This entry searches 11 films with (100) faces for an ionisation energy of 5.8 eV within 0.1 eV. Each candidate is calculated in turn with AM05 in SIESTA. All crystal structures are those relaxed with PBEsol before the present runs. The following values of band gap come from earlier calculations on the candidates.

```json
[
  {"candidate": "NbCrO4(100)", "crystal structure": "I-4m2", "film": "3.9 Å", "band gap (eV)": 0.4},
  {"candidate": "ZrHfO4(100)", "crystal structure": "Cmmm", "film": "6.8 Å", "band gap (eV)": 3.9},
  {"candidate": "MgSiN2(100)", "crystal structure": "Pna2_1", "film": "13.2 Å", "band gap (eV)": 2.3},
  {"candidate": "AlGaInSb3(100)", "crystal structure": "Imm2", "film": "8.9 Å", "band gap (eV)": 0.7},
  {"candidate": "Sr2Zn2AsPF2(100)", "crystal structure": "–", "film": "8 Å, P at the surface", "band gap (eV)": 1.5},
  {"candidate": "Al2GaP2N(100)", "crystal structure": "Imm2", "film": "5.4 Å", "band gap (eV)": 0.2},
  {"candidate": "Zn2CdSeS2(100)", "crystal structure": "Imm2", "film": "3.9 Å", "band gap (eV)": 2.7},
  {"candidate": "ZnSiN2(100)", "crystal structure": "Pna2_1", "film": "7.9 Å", "band gap (eV)": 2.2},
  {"candidate": "InHO2(100)", "crystal structure": "Pmn2_1", "film": "8.2 Å", "band gap (eV)": 1.5},
  {"candidate": "Ga3In2As5(100)", "crystal structure": "C2", "film": "18.5 Å", "band gap (eV)": 1.0},
  {"candidate": "HfTiO4(100)", "crystal structure": "P-42_1m", "film": "9.4 Å", "band gap (eV)": 2.9}
]
```

Within films with (100) faces, earlier data link a larger band gap with a higher ionisation energy in most cases. This guides the choice, and the rule is not applied beyond films with (100) faces.

Starting with ZrHfO4(100), the calculated ionisation energy is 7.1 eV. The next candidate, Zn2CdSeS2(100), has a smaller band gap of 2.7 eV and gives 5.8 eV. This crystal is the one sought, and the search ends after two runs.